Determination of the biaxial strain in the (001) plane at which SiGeO4 (Cmmm) attains a prescribed band gap

The task is to find the biaxial strain in the (001) plane at which the band gap of SiGeO4 (Cmmm) reaches 2.550 eV, within 0.040 eV. This is answered by calculations with WC in GPAW 26.7.0. Calculations can be carried out only at the following settings: -3, -1.5, 0, +1.5 and +3 %.

Starting at +1.5 %, the calculation gives 2.705 eV. The value is too high, but the direction in which to move is not yet known. A second run is therefore made at -1.5 %, giving 3.095 eV. A straight line through the last two runs reaches the target at about +2.7 %. The nearest available setting is +3 %, which gives 2.560 eV. This result is acceptable within the tolerance, which ends the search.